Finding the thickness of a film with (110) faces that gives Mg3ZnO4 (P4/mmm) a chosen electron affinity

The question now is at which thickness of a film with (110) faces the electron affinity of Mg3ZnO4 (P4/mmm) reaches 2.091 eV, to within 0.009 eV. I answer it with HSE06 calculations in VASP 6.6.1. These values rest on structures that had already been relaxed, using PBE rather than the present method. I can only run the calculation at 4.3, 6.4, 8.5 and 10.7 Å, so I will restrict the search to these settings.

My first calculation is at 6.4 Å. It gives 2.145 eV.

So far the result is too high, but one point alone does not show the direction. At 10.7 Å I obtain 2.052 eV.

With the target somewhere between the results at 6.4 Å and 10.7 Å, I choose 8.5 Å next. There I get 2.091 eV.

That meets the target 2.091 eV within the tolerance, and I stop.